The lattice parameter b of CoNiSiGe (Pmmm) depends on the pressure. The setting at which it reaches 4.15 Å, within 0.01 Å, is located here by calculations with MACE-MPA-0 in MACE. Only the settings 0, 3, 6, 9 and 12 GPa are accessible to calculation.

The search begins at 0 GPa, where the value obtained is 4.20 Å. At this stage the result is too high. It is known that pressure usually shortens the lattice parameters, and the search therefore moves to 6 GPa, where the value is 4.11 Å.

A linear estimate from the last two results places the target near 3.3 GPa. The run is therefore made at 3 GPa, the closest setting available, and yields 4.15 Å. The deviation from the target is within the tolerance, and the search ends here.